We want the lattice parameter a of Al2SbAs (P-4m2) to equal 4.1454 Å, within 0.0040 Å. The setting we vary is the share of As replaced by P. Each run is a PBE calculation in CP2K. Only the following settings can be chosen for a run: 0, 25, 50, 75 and 100 %.

The first run is at 75 %. It gives 4.1689 Å. The result is above the target. We do not yet know the direction to move. We try 50 % and get 4.1911 Å.

The last step went the wrong way. So we move to the other side, to 100 %. It gives 4.1466 Å. This is within the tolerance. So the search stops here.